### Density of crystals of space group R3m: selection of a candidate

This section searches 9 crystals of space group R3m for a density of 6.324 g/cm³, with a tolerance of 0.100 g/cm³. The density of each candidate is computed in turn with UPET at the PET-MAD-S 1.6 level.

Each candidate is listed below with its known mean atomic mass.

| candidate | mean atomic mass (u) |
|---|---|
| HgSnN2 | 87 |
| Al3In2Sb4N | 81 |
| Ga4InSb3P2 | 82 |
| SiGe3Sn | 73 |
| Ga2In2SbP3 | 73 |
| Ca2BrF3 | 36 |
| SiGe2Sn | 73 |
| ZnHgSeS | 94 |
| Na2Zr3Cl8 | 46 |

The choice was guided by earlier results for crystals of space group R3m, in which a higher mean atomic mass mostly comes with a higher density. The search begins with SiGe2Sn, which gives 4.848 g/cm³. The value is below the target, and HgSnN2, with a higher mean atomic mass of 87 u, is tried next. It gives 8.825 g/cm³. A straight line through the last two results puts the target at a mean atomic mass of about 78 u. Of the candidates left, Al3In2Sb4N comes nearest, with 81 u, and it gives 4.914 g/cm³. From the last two results, a linear estimate gives roughly 83 u for the mean atomic mass. The candidate left that comes nearest is Ga4InSb3P2 (82 u). It gives 5.154 g/cm³. Based on the results and the rule used to guide the search, the crystal sought should have a mean atomic mass between 82 u and 87 u. None of the remaining candidates falls within these limits, so the search was stopped. The nearest value came from Ga4InSb3P2 (5.154 g/cm³).